Candidates are taken from 11 crystals of three elements and calculated one by one with UPET 0.3.1 at the PET-OMAD-S level, until one has a mean nearest-neighbour distance within 0.03 Å of 2.50 Å.

Known values of mean atomic mass for all candidates:

| candidate | mean atomic mass (u) |
|---|---|
| La3PbTe4 (Pm-3m) | 141.79 |
| MgZn5O6 (P-3m1) | 37.27 |
| Cs4TiSe4 (P-43m) | 99.49 |
| YInN2 (P4/mmm) | 57.94 |
| ZrWC (Ima2) | 95.69 |
| LaScAs2 (P4/mmm) | 83.43 |
| Nb4C3N2 (C2/m) | 48.41 |
| Al6Cu2Rh (P2/m) | 43.54 |
| TiAgIr2 (P4/mmm) | 135.04 |
| LuNbO4 (I4_1/amd) | 55.31 |
| CuPd3Sn2 (Immm) | 103.37 |

Earlier results for crystals of three elements show that those with a higher mean atomic mass mostly have a larger mean nearest-neighbour distance. This guides the choice of candidates. CuPd3Sn2 is calculated first. Result: 2.66 Å. The value is too high. LaScAs2, whose mean atomic mass is lower at 83.43 u, is calculated next and gives 2.91 Å. With LaScAs2, the search moved away from the target, showing that mean atomic mass is not all that counts. Since the value is above the target, Al6Cu2Rh is chosen for its lower mean atomic mass (43.54 u). Result: 2.49 Å. This crystal is the one that was looked for.